Target: minimum direct gap = 2.71 eV ± 0.09 eV. Candidates: 11 crystals of space group P3m1. Method: r2SCAN+D3(BJ) in VASP, one candidate per run. All calculations use structures previously relaxed with PBE+D3(BJ).

For every candidate the mean atomic mass is available in advance:

```
candidate	mean atomic mass (u)
In4TeSeS2	91
Ga2TeSe	87
SiPbN2	66
Al4Te2SeS	59
Al2Ga5InS8	48
CuBiPCl	85
Al2Ga5InTe8	96
MgZnAsCl	50
Li2CuBr2Cl	45
Al2Ga5InSe8	72
Na2CuBr2Cl	51
```

The choice is guided by earlier results for crystals of space group P3m1, in which a higher mean atomic mass was mostly accompanied by a smaller minimum direct gap.

1. In4TeSeS2 is calculated first. Its minimum direct gap is 0.53 eV.
2. Since the value lies below the target, Li2CuBr2Cl is chosen for its lower mean atomic mass of 45 u. It yields 2.81 eV.
3. A linear estimate gives about 47 u for the mean atomic mass required. Among the candidates not yet calculated, Al2Ga5InS8 is closest at 48 u. Its result is 1.84 eV.

No untried candidate has a mean atomic mass in the interval from 45 u to 48 u, which is where the results and the search rule put the wanted crystal. The search therefore stops here, after three runs. Of the crystals computed, Li2CuBr2Cl came closest, with 2.81 eV.